We want to find which of 13 crystals that contain aluminium has a volume per atom of 24.02 Å³, within 0.50 Å³. We calculate the volume per atom for one candidate at a time with PW91 in VASP 6.6.1. For every candidate, the mean atomic mass is already known. The table shows these values.

```
candidate   structure  mean atomic mass (u)
AlGa2As2P        P3m1                    58
AlN         NiAs type                    20
TiAl             Pnma                    37
CaAl2GaAs        P3m1                    48
AlFe3           Fm-3m                    49
AlNi             Cmcm                    43
LiAl            Fd-3m                    17
AlGa2As2N        Imm2                    55
YAl3            Fm-3m                    42
Mn3AlC          Pm-3m                    41
Al4CuRu        P4/nmm                    45
AlGa3SbAs3       Pmm2                    73
NbAlW3N5         P3m1                    74
```

To choose the next candidate, I rely on earlier results for crystals that contain aluminium: those with a higher mean atomic mass mostly have a larger volume per atom. Our first calculation treats AlGa2As2N and gives a volume per atom of 18.69 Å³. The value falls short of the target. We therefore try AlGa3SbAs3, which has a higher mean atomic mass of 73 u, and obtain 25.13 Å³. Because the result is too high, we move to a lower mean atomic mass and choose AlGa2As2P (58 u). Its result is 22.70 Å³. The search toward the target of 24.02 Å³ ends without a match. Based on the results and the rule I follow, the mean atomic mass should lie between 58 u and 73 u, but none of the candidates I have not yet tried falls there. The closest value belongs to AlGa3SbAs3: 25.13 Å³.